A target c-axis phonon-limited resistivity at 300 K among crystals that contain aluminium

The question is which of 11 crystals that contain aluminium has a c-axis phonon-limited resistivity at 300 K of 23.4 μΩ cm. A tolerance of 3.0 μΩ cm is allowed. Each candidate is calculated one at a time with PBEsol in the unnamed code. From earlier calculations we have the following Drude plasma energies.

```
candidate          Drude plasma energy (eV)
AlCu2Mo3 (P4/mmm)                      5.08
Ta2Al3Ni (R-3m)                        3.47
Al3NiIrRu (P3m1)                       4.61
TiTaAlMo (P4mm)                        3.15
AlCuAg2 (P3m1)                         7.16
AlAg (R-3m)                            8.08
Nb3AlCu2 (P4/mmm)                      5.27
Al3NiCu (P3m1)                         5.66
Al3CoRh (P3m1)                         5.15
LiAlSi (P4/nmm)                        2.32
Al3AuRu2 (P4/mmm)                      5.18
```

We limit the rule to crystals that contain aluminium. For these, earlier results show that a higher Drude plasma energy mostly means a lower c-axis phonon-limited resistivity at 300 K. The next candidate is chosen accordingly. Al3AuRu2 is calculated first. Its c-axis phonon-limited resistivity at 300 K is 8.4 μΩ cm. This is too low. So a crystal with a lower Drude plasma energy comes next. That is AlCu2Mo3, with a Drude plasma energy of 5.08 eV. It gives 54.8 μΩ cm. The result lies above the target. So we move to a higher Drude plasma energy. Al3CoRh, with 5.15 eV, gives 22.6 μΩ cm. That is the crystal we wanted. The search took three runs.